# A search over crystals that contain aluminium for a set longitudinal speed of sound

We have 13 crystals that contain aluminium. We look for one with a longitudinal speed of sound of 11.4 km/s, within 0.3 km/s. Each candidate is calculated separately with r2SCAN, using VASP.

We already know the volume per atom of every candidate from earlier calculations. The values are as follows.

| candidate | structure | volume per atom (Å³) |
|---|---|---|
| AlIn2N3 | I-4m2 | 13.7 |
| Al4SbAs3 | P-43m | 24.4 |
| LuAl2 | cubic Laves | 19.1 |
| AlGa2In3Sb6 | P31m | 32.1 |
| AlN | wurtzite | 10.4 |
| Zr2AlB6 | R-3m | 9.8 |
| AlB2PN2 | P3m1 | 9.6 |
| NbAl6Mo | Cmmm | 15.3 |
| Al3GaAs3P | R3m | 22.2 |
| AlCdSbSe | R3m | 29.1 |
| NbAl5Pt2 | I4/mmm | 15.3 |
| Al2Ru | antifluorite | 16.4 |
| Al4GaCo5 | P4/mmm | 11.3 |

Earlier results for crystals that contain aluminium show that those with a larger volume per atom mostly have a lower longitudinal speed of sound. We use this to choose the next candidate.

The search begins with AlCdSbSe, which gives 4.2 km/s.

The value is below the target. The next candidate should have a smaller volume per atom. We take AlB2PN2, whose volume per atom is 9.6 Å³. The result is 11.3 km/s.

The search ends here, since this crystal is the one we looked for.